# CaCN2 (R-3m): setting the mean nearest-neighbour distance by biaxial strain in the (0001) plane

This entry tracks a search over biaxial strain in the (0001) plane for CaCN2 (R-3m). The target is a mean nearest-neighbour distance of 1.539 Å within 0.001 Å, and each run uses PET-OMAD-S in UPET 0.3.1. Only -0.8, 0, +0.8 and +1.6 % are available as settings for the runs.

Starting point 0 % yields 1.536 Å. Because stretching a crystal usually moves its atoms apart, a value that is too low means stepping toward +0.8 %. Result: 1.539 Å. +0.8 % gives 1.539 Å, which meets the target of 1.539 Å. That ends the search, after two runs.